Which of 12 carbon-doped crystals had a substitution energy of 3.83 eV, within 0.09 eV? The substitution energy was calculated for one candidate at a time with r2SCAN in VASP 6.6.1. Earlier calculations had already given the change in volume per atom of each candidate, as listed below.

| candidate | crystal structure | defect | change in volume (%) |
|---|---|---|---|
| Ta4N5 | I4/m | C-doped, cell of 36 atoms | 0.607 |
| B2PN | R3m | C-doped, cell of 28 atoms | -4.980 |
| Al5GaAs6 | Pmm2 | C-doped, cell of 24 atoms | -5.109 |
| MoB2 | P6/mmm | C-doped, cell of 24 atoms | 0.402 |
| YScAlInN4 | Cm | C-doped, cell of 32 atoms | 1.421 |
| Hf2S | P6_3/mmc | C-doped, cell of 24 atoms | -1.605 |
| AlRe3 | Cmcm | C-doped, cell of 24 atoms | -3.526 |
| Ga5BP6 | P3m1 | C-doped, cell of 36 atoms | -2.964 |
| HfTi3N4 | R-3m | C-doped, cell of 32 atoms | 0.451 |
| GaB2N3 | Imm2 | C-doped, cell of 30 atoms | 0.834 |
| MgSnN2 | R3m | C-doped, cell of 28 atoms | 1.174 |
| InN | zinc blende | C-doped, cell of 32 atoms | 0.498 |

The choice of candidates drew on a pattern seen earlier in carbon-doped crystals: where the change in volume per atom was larger, the substitution energy was mostly higher as well. C-doped Hf2S was calculated first. Its substitution energy came to 2.39 eV. That was too low, so the next candidate had a larger change in volume per atom: C-doped MgSnN2, with 1.174 %. It gave 3.84 eV. The match was close enough to 3.83 eV, and the search among the crystals ended with this one.